### The transverse speed of sound across crystals that contain tantalum and how to locate a target value

Using UPET with PET-OMAD-S, we calculate the transverse speed of sound of one candidate at a time until one of the 9 crystals that contain tantalum comes within 0.05 km/s of 2.45 km/s. For each candidate, the mean nearest-neighbour distance is known from previous calculations. We list these values first.

<table>
<tr><th>candidate</th><th>mean nearest-neighbour distance (Å)</th></tr>
<tr><td>TiTaNb2 (Pmmm)</td><td>2.81</td></tr>
<tr><td>ZrTa3Si4 (Pm)</td><td>2.53</td></tr>
<tr><td>Ta3W3C5 (Cm)</td><td>2.16</td></tr>
<tr><td>Ta4BC (P4/nbm)</td><td>2.43</td></tr>
<tr><td>Ta3Pt (Pm-3n)</td><td>2.64</td></tr>
<tr><td>Ta2Pd5Ir5 (P2/c)</td><td>2.69</td></tr>
<tr><td>Ta5Sb3As (Cm)</td><td>2.72</td></tr>
<tr><td>Ta3Nb3P2N4 (P1)</td><td>2.26</td></tr>
<tr><td>TaV5CN5 (P3m1)</td><td>2.04</td></tr>
</table>

We can use what is known about crystals that contain tantalum. In earlier results, those with a larger mean nearest-neighbour distance mostly had a lower transverse speed of sound, and we choose the next candidate accordingly.

The search starts at ZrTa3Si4, and the transverse speed of sound we obtain is 3.03 km/s. Too high. We therefore choose Ta5Sb3As, with a larger mean nearest-neighbour distance of 2.72 Å, and obtain 2.31 km/s. A straight line through the last two results puts the target at a mean nearest-neighbour distance of about 2.68 Å. Of the candidates left, Ta2Pd5Ir5 comes nearest, with 2.69 Å, and it gives 2.72 km/s. After three runs, the search ends without a match. The results so far, together with the rule that guided the search, place the wanted crystal at a mean nearest-neighbour distance between 2.69 Å and 2.72 Å, but none of the untried candidates falls in that range. The closest result was that of Ta5Sb3As, at 2.31 km/s.